We look for the biaxial strain in the (0001) plane that gives GaIn3Se2S2 (P3m1) a mean nearest-neighbour distance of 2.5378 Å, to within 0.0010 Å, using PET-OMat-S+D3(BJ) in UPET 0.3.1. The only settings we can calculate are -3, -2, -1 and 0 %.

At 0 % the calculation returns 2.5558 Å. We know that stretching a crystal usually moves its atoms apart. With the value too high, the next setting is −1 %, and it returns 2.5464 Å. Drawing a straight line through the last two points puts the target near −1.9 %. At −2 %, the nearest option, we obtain 2.5378 Å. This is within the tolerance, so the search stops here.

All runs so far appear here in order:

| strain (%) | mean nearest-neighbour distance (Å) |
|---|---|
| 0 | 2.5558 |
| −1 | 2.5464 |
| −2 | 2.5378 |